Pressure as a means of setting the mean nearest-neighbour distance of Ca3PbO (Pm-3m)

For Ca3PbO (Pm-3m), the pressure is sought that yields a mean nearest-neighbour distance of 2.609 Å, with a tolerance of 0.002 Å. Answers are obtained from PBE calculations carried out with VASP 6.6.1. In the present work, only the settings 0, 1, 2 and 3 GPa were accessible to calculation.

A first calculation is made at 0 GPa, giving 2.641 Å.

The current value is too high. As pressure usually brings the atoms closer together, the appropriate next setting is 2 GPa, for which the calculation returned 2.609 Å. This falls within the tolerance, and the search is accordingly concluded.